One candidate at a time, PET-OMat-S calculations in UPET give the minimum optical phonon frequency of 11 crystals of space group Pm, until one reaches 52 cm⁻¹ within 3 cm⁻¹.

Earlier calculations give the bulk modulus of each candidate, listed below.

```
candidate    bulk modulus (GPa)
FePt3B4                     242
Ti3PtSi4                    139
Pd4SiGe3                    127
HfW3Si3Ge                   196
AlGaSbN                      79
Fe3Ni5PdPt3                 150
Zr3HfSi4                    141
In8As3N5                     80
Ti2TaNiSi4                  154
Si5Ge3PbC3                   72
AlIn7Sb2N6                   41
```

For crystals of space group Pm, earlier results show bulk moduli and minimum optical phonon frequencies rising together in most cases, and the choice of candidates follows this. AlIn7Sb2N6 comes first and gives 34 cm⁻¹. Since the value falls short of the target, Si5Ge3PbC3 follows, with a higher bulk modulus (72 GPa) and a result of 37 cm⁻¹. The last two results, joined by a straight line, point to a bulk modulus of about 227 GPa. The nearest candidate left is FePt3B4 (242 GPa), which gives 72 cm⁻¹. Linear estimation from the last two results suggests a bulk modulus near 145 GPa. Among the remaining crystals, Zr3HfSi4 with 141 GPa is closest and gives 125 cm⁻¹. The result for Zr3HfSi4 moved away from the target, against the rule of thumb, so the bulk modulus does not decide alone. The search continues. Since the value exceeds the target, AlGaSbN follows, with a lower bulk modulus (79 GPa) and a result of 54 cm⁻¹. The result is within tolerance, and the search ends with this crystal after five runs.